On the biaxial strain in its plane required for a chosen minimum direct gap in GeS (single layer)

This study identifies, by calculation, the biaxial strain in its plane required for the minimum direct gap of GeS (single layer) to equal 1.47 eV within 0.01 eV. All runs use PBEsol as implemented in Quantum ESPRESSO. The search is restricted to the discrete settings -1.2, 0, +1.2 and +2.4 %.

An initial run at 0 % yields 1.40 eV. This falls short of the target, and a single run does not indicate the direction of change, so a second run is performed at +2.4 %, giving 1.54 eV. A straight line through the last two runs reaches the target at approximately +1.2 %. The nearest available setting, +1.2 %, gives 1.47 eV. Agreement with 1.47 eV is thus achieved within the tolerance, concluding the search after three runs.

For reference, the complete set of runs is given below in order of execution.

```
strain (%)  minimum direct gap (eV)
0                              1.40
2.4                            1.54
1.2                            1.47
```